We need the biaxial strain in the (001) plane that brings the strain normal to the plane of YInN2 (P4/mmm) to 1.14 %, within 0.20 %. Runs are made with PET-OMat-S in UPET 0.3.1. The run grid is fixed at -2, -1, +1 and +2 %. Points between these settings cannot be run.

First run, at +2 %: -1.28 %. The value so far is too low. Since a crystal that is stretched in a plane usually gets thinner across it, the next setting is -1 %. It gives 0.72 %. A straight line through the last two runs reaches the target at about -1.6 %. The nearest available setting is -2 %. It gives 1.51 %. The search ends without a match. -2 % and -1 % are neighbours, and their results bracket 1.14 %. Both miss the tolerance. The closest is -2 % at 1.51 %. Linear interpolation puts the target near -1.5 %.

All runs are listed below in the order they were made.

| strain (%) | normal strain (%) |
|---|---|
| 2 | -1.28 |
| -1 | 0.72 |
| -2 | 1.51 |